The aim is to find the biaxial strain in the (001) plane at which the density of MoP2 (C2/m) reaches 5.994 g/cm³, within 0.020 g/cm³. This is determined by a series of PBE calculations in SIESTA 5.4.2. Within this study, a crystal can be evaluated at -1.5, 0, +1.5 and +3 % only.

A first calculation is made at 0 % and returns 5.868 g/cm³. The result up to this point is too low. Given that stretching a crystal usually lowers its density, the setting -1.5 % is examined next. It gives 5.991 g/cm³. This is within the tolerance around the target, and no further runs are needed. The search required two runs in total.